The share of Zn replaced by Pb at which the lattice parameter a of ZnTe (zinc blende) reaches 7.0243 Å, within 0.0600 Å, is sought here by calculations with TPSS in VASP. The settings considered here are restricted to 0, 25, 75 and 100 %.

A first calculation at 100 % gives 7.3431 Å. The first calculation used the setting at one end of the range and gave a value above the target. The search was accordingly restricted to the remaining side, where 25 % yielded 6.4316 Å. From a straight line through the two most recent results, the target is expected at about 74 %. The run is made at 75 %, the nearest available setting, and gives 7.0212 Å. With this value, the target of 7.0243 Å is met within the tolerance, so the search was ended after three runs.

In the table below, the runs are reproduced in the order in which they were made.

```
share replaced (%)   a (Å)
100                 7.3431
25                  6.4316
75                  7.0212
```